Calculations with PBEsol in Quantum ESPRESSO 7.5 are used to identify which of 11 films with (110) faces reaches an electron affinity of 2.4 eV, within 0.1 eV. The candidates are treated one at a time.

Previous calculations have established the band gap of all the candidates, which are summarised in the table below.

```
candidate      crystal structure                     film  band gap (eV)
AlN(110)                       –  11 Å, Al at the surface           2.57
HgSe(110)            zinc blende                    6.6 Å           0.63
NaTlGeF6(110)              F-43m                    8.8 Å           5.21
Ba2MgSO6(110)              Fm-3m                    8.2 Å           1.15
GaP(110)             zinc blende                    3.9 Å           1.77
ZrTiO4(110)                 C2/m                   10.9 Å           3.21
Al2AsP(110)               Pmn2_1                   13.6 Å           1.51
Ba2YNbO6(110)              Fm-3m                   11.9 Å           2.60
AgCl(110)                      –  10 Å, Ag at the surface           0.79
GaCuTe2(110)                   –   8 Å, Te at the surface           0.81
HgCdTe2(110)              Pmc2_1                    8.0 Å           0.98
```

For films with (110) faces, earlier work suggests a general tendency: where the band gap is larger, the electron affinity is mostly smaller. The search makes use of this.

The search starts with HgSe(110), which gives 4.6 eV. Too high, then. Moving to a larger band gap leads to ZrTiO4(110) (3.21 eV), for which the calculation returns 4.0 eV. The result exceeds the target, and the search turns to a larger band gap. The choice is NaTlGeF6(110), at 5.21 eV, which yields 2.4 eV. This is the crystal the search was meant to find, and it took three runs to reach it.